The strain along [100] under uniaxial stress is to be found at which W2Mo2Te5S3 (Pm) has an effective hole mass of 2.1 mₑ, within 0.1 mₑ. Calculations are done with r2SCAN+D3(BJ) in VASP 6.6.1. Runs are restricted to the settings -1.5, -0.75, 0, +0.75 and +1.5 %.

The first run is made at 0 %. Result: 1.8 mₑ. Too low. Since one run does not show which way to go, -0.75 % is tried next and gives 1.9 mₑ.

A linear estimate from the last two runs puts the target near -2.25 %. The closest setting available is -1.5 %, which gives 2.1 mₑ. The target is reached within the tolerance, and the search is stopped.